Target: a formation energy of -2.52 eV/atom (tolerance 0.10 eV/atom) among 12 crystals of four elements. I run PBEsol in Quantum ESPRESSO on one candidate after another.

From earlier calculations I already have the mean nearest-neighbour distance of each candidate:

```
candidate   structure  mean nearest-neighbour distance (Å)
ZrHfCN         P2_1/m                               2.2794
HfTiSn2O6      P4/mmm                               2.1231
MgGePb2N4        Aem2                               2.0099
La2AlFeO6        C2/m                               2.0102
ScAlIn2As4       P3m1                               2.5623
MgTi2NiO6          R3                               1.8995
Ga5InSb5P        Pmm2                               2.6027
Ca2ScRuO6       Fm-3m                               2.0930
YNbSN2          P-6m2                               2.1853
Mg4CdSe3S2      I-4m2                               2.5105
MnFeNi9Pt        P4mm                               2.4714
ZrTi5C2N2          C2                               2.0945
```

My choice follows earlier results for crystals of four elements, in which a larger mean nearest-neighbour distance mostly came with a higher formation energy.

For Ga5InSb5P, the first candidate, the formation energy is -0.11 eV/atom.

Too high, so next a crystal with a smaller mean nearest-neighbour distance: ZrTi5C2N2, at 2.0945 Å. It gives -1.17 eV/atom.

That is above the target. I move to a smaller mean nearest-neighbour distance and take MgGePb2N4 (2.0099 Å), which gives 0.13 eV/atom.

For MgGePb2N4 the value went the wrong way despite its mean nearest-neighbour distance, so the rule of thumb does not hold every time. The search continues. Since the value is too high, I pick MgTi2NiO6, whose mean nearest-neighbour distance is smaller at 1.8995 Å. Result: -2.60 eV/atom.

This is the crystal I was looking for, and the search ends after four runs.